Which of the crystals that contain hafnium meets a target maximum zone-centre phonon frequency without LO shift

Which of 12 crystals that contain hafnium has a maximum zone-centre phonon frequency without LO shift of 415.86 cm⁻¹, within 20.00 cm⁻¹? The maximum zone-centre phonon frequency without LO shift is calculated with PET-OMAD-S+D3(BJ) in UPET 0.3.1, one candidate at a time.

Here is the mean nearest-neighbour distance for each candidate, taken from earlier calculations.

```
candidate          structure  mean nearest-neighbour distance (Å)
Hf3Si3N8                Imm2                                 1.86
Hf5GeN8                   Pm                                 1.99
HfSiGeN4                  Pm                                 1.82
HfI2F2                  Cmmm                                 2.31
Hf2SiN4                I-42d                                 1.83
HfSiC2                   R3m                                 1.95
SrHfSb2Te2              P4mm                                 3.00
HfSi7C8                   Pm                                 1.88
HfSi2GeO8                 Pm                                 1.83
HfSi5N8                   Pm                                 1.74
SrHfO3      cubic perovskite                                 2.21
Hf2Si3C5                P3m1                                 1.94
```

Previous results for crystals that contain hafnium point to a simple pattern. Where the mean nearest-neighbour distance is larger, the maximum zone-centre phonon frequency without LO shift is mostly lower, and the search follows that.

1. First up is Hf5GeN8, which gives 885.70 cm⁻¹.
2. The result is above the target. Moving to a larger mean nearest-neighbour distance, we try HfI2F2 (2.31 Å), which gives 445.36 cm⁻¹.
3. Above target. Next is SrHfSb2Te2, chosen for its larger mean nearest-neighbour distance (3.00 Å), and it gives 164.48 cm⁻¹.

The search ends without a match. Based on the results so far and the rule guiding the search, the wanted crystal should have a mean nearest-neighbour distance between 2.31 Å and 3.00 Å, but none of the untried candidates falls in that range. The closest result was HfI2F2's, at 445.36 cm⁻¹. This took three runs in total.